Calculations with VASP at the HSE06 level are applied to 12 crystals of space group Amm2, one at a time, to find a crystal whose band gap is 4.5 eV within 0.2 eV. Structural relaxation preceded the calculations and was performed with PBEsol.

The table below gives the mean atomic mass of each candidate, which is known beforehand.

```
candidate,mean atomic mass (u)
HfTiPb2S6,83
Ca2ZrTiO6,32
KTi2AlO6,26
Cu4Hg2GeSnTe8,117
ZnCoCu4Pb2Se8,89
Al2GaInAs3P,62
KLaZr2O6,46
SrTi2SnO6,40
Si3PbC4,42
BaZr2PbO6,62
Li8SiGeO8,16
BaTi2PbO6,54
```

Earlier results for crystals of space group Amm2 point to a common trend: where the mean atomic mass is higher, the band gap is mostly smaller. This relation guided the choice of candidates.

SrTi2SnO6 is taken as the first candidate and yields 2.7 eV. The value lies below the target, which points to a candidate whose mean atomic mass is lower. For Li8SiGeO8, with 16 u, the result is 6.5 eV. As the result exceeds the target, the search turns to a crystal with a higher mean atomic mass, namely Ca2ZrTiO6 (32 u), and obtains 4.5 eV. As this result meets the target within the tolerance, this crystal is the one being looked for, and the search was complete after three runs.